For HfNb2Mo3N6 (P3m1), the question is which strain along [1-100] under uniaxial stress gives a volume per atom of 10.199 Å³, with a tolerance of 0.020 Å³. The runs use PBEsol in VASP 6.6.1. Calculations are available only at -3, -1.5, 0, +1.5 and +3 %.

Starting at 0 %, the result is 10.345 Å³. So far the value is too high. It is known that stretching a crystal usually gives it more volume, and this points to -1.5 % as the next setting. The calculation there gives 10.271 Å³. The last two runs, joined by a straight line, point to about -3.0 %. The nearest setting on offer is -3 %. It gives 10.191 Å³. That is close enough to the target of 10.199 Å³, and the search stops here.